The lattice parameter a of TaNi2 (I4/mmm) depends on the pressure. We seek the setting that gives 3.102 Å, within 0.003 Å, using calculations with PBE in CP2K. Only the settings 0, 5, 10 and 15 GPa may be used for runs. Intermediate values are not accessible.

The calculation at 0 GPa, our starting point, gives 3.167 Å. As the value found so far is too high and pressure usually shortens the lattice parameters, the search continues with 10 GPa. The result at this setting is 3.120 Å. A straight line through the last two runs reaches the target at about 13.8 GPa. The nearest available setting is 15 GPa, which gives 3.100 Å. This lies within the tolerance of the target, and the search ends here after three runs.